Target: a density of 3.72 g/cm³ for MgSiO3 (R3c), within 0.01 g/cm³, reached by adjusting the biaxial strain in the (0001) plane. Method: MACE-MPA-0, in MACE 0.3.16. Within this protocol, a run can be made at each of -2.4, -1.2, 0, +1.2 and +2.4 %, and at no setting outside this list.

A first calculation at 0 % returns 3.85 g/cm³. Because stretching a crystal usually lowers its density, a result that is too high tells us which side to search next. The protocol takes +2.4 % and obtains 3.72 g/cm³. With this the target of 3.72 g/cm³ is met within the tolerance, and the search is complete.